We want to find the pressure at which CdS (wurtzite) has a lattice parameter a of 4.0146 Å, allowing 0.0050 Å either way. Each run is a calculation with LDA in GPAW. Runs are available at 0, 1.5, 3, 4.5 and 6 GPa and at no other settings.

We start at 1.5 GPa and get 4.0386 Å. It helps to recall that pressure usually shortens the lattice parameters. With the value too high, this points us toward 4.5 GPa, which gives 3.9876 Å. From a linear estimate through the last two runs we get about 2.9 GPa, so we run at the nearest available setting, 3 GPa. It gives 4.0121 Å. We are now close enough to the target of 4.0146 Å, and the search is complete after three runs.